# Which pressure gives GeTe (R3m) the wanted volume per atom

Target: a volume per atom of 25.0 Å³, within 0.1 Å³, for GeTe (R3m). Setting varied: pressure. Method: r2SCAN in GPAW. The accessible settings are limited to 0, 1.5, 3 and 4.5 GPa.

At 3 GPa, the first run yields 25.6 Å³.

It is known that pressure lowers the volume per atom. The value so far is too high, so the search continues with 4.5 GPa, which yields 25.0 Å³. This is within the tolerance, so the search ends.